At which pressure does the lattice parameter a of CaTiO3 (cubic perovskite) come to 3.848 Å, within 0.002 Å? This was determined from rigid-ion Morse calculations in LAMMPS. Apart from 0, 1.5, 3 and 6 GPa, no settings are accessible to the runs.

Starting at 1.5 GPa, the result is 3.837 Å.
The value so far is too low. Since pressure usually shortens the lattice parameters, the next run uses 0 GPa, which gives 3.848 Å.
With this, the tolerance is satisfied and the search was stopped.